Matching a target electron affinity among films with (11-20) faces

The search looked for an electron affinity of 4.227 eV, within 0.070 eV, among 11 films with (11-20) faces. Each candidate was calculated in turn in GPAW at the r2SCAN level. Structural relaxation had been done beforehand with PBE.

Earlier calculations had given the band gap for each candidate, listed in the table below.

```
candidate        crystal structure             film  band gap (eV)
ZnHgTeSe(11-20)                R3m            6.6 Å           1.47
BaCd2TeC(11-20)               P3m1            4.4 Å           0.81
SiGe3(11-20)                  P3m1  6.0 Å, H-capped           2.19
GaInAsP(11-20)                 R3m            6.2 Å           0.71
GaAs(11-20)               wurtzite           10.1 Å           1.49
GaInAs2(11-20)                P3m1            6.3 Å           1.12
GaAlAs2(11-20)                 R3m            6.1 Å           0.61
MgCdTe2(11-20)                P3m1            9.3 Å           2.45
InBBiAs(11-20)                 R3m            4.1 Å           0.96
GaCuPCl(11-20)                 R3m            7.7 Å           2.06
Mg3TeSeS(11-20)               P3m1            6.4 Å           2.87
```

Earlier results for films with (11-20) faces showed that those with a larger band gap mostly had a smaller electron affinity, and this guided the choice of candidates. The first candidate was MgCdTe2(11-20), whose electron affinity came out as 3.502 eV. A candidate with a smaller band gap was needed because the result was too low. GaAs(11-20), with 1.49 eV, gave 3.896 eV. The straight line through the last two points reached the target at a band gap near 0.68 eV. The next candidate was therefore GaInAsP(11-20), whose band gap is 0.71 eV. It gave 4.644 eV. A straight line through the last two results put the target at a band gap of about 1.14 eV. Of the remaining candidates, GaInAs2(11-20) came nearest, at 1.12 eV, and it gave 4.347 eV. Drawing a straight line through the previous two results pointed to a band gap of about 1.29 eV. Among those left, ZnHgTeSe(11-20) (1.47 eV) was closest. Its result was 4.085 eV. The search stopped at this point. Its guiding rule, applied to the results obtained so far, pointed to a band gap between 1.12 eV and 1.47 eV. No untried candidate had a band gap in that interval. The nearest value found was 4.347 eV, for GaInAs2(11-20).